## Which of the crystals with the wurtzite structure had the wanted effective electron mass

We looked among 9 crystals with the wurtzite structure for one whose effective electron mass came to 0.197 mₑ, within 0.008 mₑ, calculating one candidate after another with GLLB-SC in GPAW. Before these calculations, the crystal structures had been relaxed with PBE. The table below shows the minimum direct gap for every candidate, taken from earlier calculations.

| candidate | minimum direct gap (eV) |
|---|---|
| AlN | 6.25 |
| SnC | 1.19 |
| ZnSe | 2.16 |
| ZnO | 2.24 |
| BN | 10.81 |
| GaP | 2.14 |
| ZnS | 3.56 |
| GaN | 2.90 |
| AlSb | 1.84 |

Among crystals with the wurtzite structure, a larger minimum direct gap had mostly gone together with a larger effective electron mass in earlier results. The search made use of this. The search began with AlSb, which gave 0.169 mₑ. With the result too low, the next pick was GaN, whose minimum direct gap was larger at 2.90 eV. It gave 0.178 mₑ. The last two points, on a straight line, placed the target at a minimum direct gap of about 5.14 eV. Among those left, AlN with 6.25 eV came closest. Its result was 0.315 mₑ. According to a linear estimate, the target corresponded to a minimum direct gap of about 3.36 eV. The best match left was ZnS, at 3.56 eV, giving 0.197 mₑ. This was the crystal in question, since its value lay within the tolerance of the target.